Which of 10 crystals of four elements has a maximum zone-centre phonon frequency without LO shift of 197.98 cm⁻¹, within 20.00 cm⁻¹? The maximum zone-centre phonon frequency without LO shift is calculated with PET-OMat-S in UPET, one candidate at a time. From earlier calculations, the candidates have the following values of mean nearest-neighbour distance.

| candidate | structure | mean nearest-neighbour distance (Å) |
|---|---|---|
| Sc2InB2N5 | R-3m | 2.074 |
| Cd3CoAgRu3 | P4mm | 2.712 |
| ScAl2Ga3N6 | P31m | 1.942 |
| HfTiSi3Ge | Cm | 2.562 |
| Li3Cu3AsP | P3m1 | 2.431 |
| HfTi2NbO8 | Cmm2 | 2.000 |
| ZnCd5Se4S2 | P3m1 | 2.587 |
| TiCuIrW | P4mm | 2.615 |
| Cs4SnPbSe6 | Cm | 2.941 |
| Hf2TiVO8 | C2/m | 1.990 |

Within crystals of four elements, earlier data show that crystals with a larger mean nearest-neighbour distance mostly have a lower maximum zone-centre phonon frequency without LO shift. This is used to direct the search. Starting with ZnCd5Se4S2, the result is 277.14 cm⁻¹. The value lies above the target. The next candidate has a larger mean nearest-neighbour distance: Cd3CoAgRu3, at 2.712 Å, which gives 205.65 cm⁻¹. The crystal therefore meets the requirement, and the search stops after two runs.